We look for a crystal with a band gap of 1.11 eV, give or take 0.06 eV, among 8 crystals of space group I4_1md. The band gap is computed for one candidate after another, with PBEsol in VASP 6.6.1. We took structures that had already been relaxed with PBE. Below is the mean atomic mass for all candidates, known before the search starts.

```
candidate  mean atomic mass (u)
NbNO                         41
GeSnO4                       43
LaPtGe                      136
TiGeO4                       31
TiSiO4                       23
NbN                          53
TaAs                        128
SiGeO4                       27
```

Earlier results for crystals of space group I4_1md show that those with a higher mean atomic mass mostly have a smaller band gap, which helps choose where to look next.

We start with NbN, which gives a band gap of 0.31 eV.

Below the target. TiSiO4 has a lower mean atomic mass, 23 u, and gives 1.50 eV.

From a straight line through the last two results, the target lies at a mean atomic mass of about 33 u. The best match left is TiGeO4, with 31 u, and it gives 1.26 eV.

Drawing a straight line through the last two points, the target should sit at a mean atomic mass near 36 u. The closest remaining candidate is NbNO at 41 u, which gives 1.08 eV.

That matches the target of 1.11 eV, and the search ends after four runs.